**Tuning the ionisation energy of WMoTe4 (single layer) through the biaxial strain in its plane**

Using PBEsol in VASP 6.6.1, we search for the biaxial strain in its plane at which the ionisation energy of WMoTe4 (single layer) equals 4.885 eV to within 0.004 eV. Here the choice is limited: a run can be performed at 0, +0.5, +1 and +2 %, and at no other setting.

The search opens with a run at 0 %, which gives 4.845 eV.

The first run was made at one end of the range of settings, and its value came out too low. Only settings on one side of it are left to try, so we turn next to +1 %, which gives 4.886 eV. The run at +1 % gives 4.886 eV, which meets the target, so we stop here after two runs.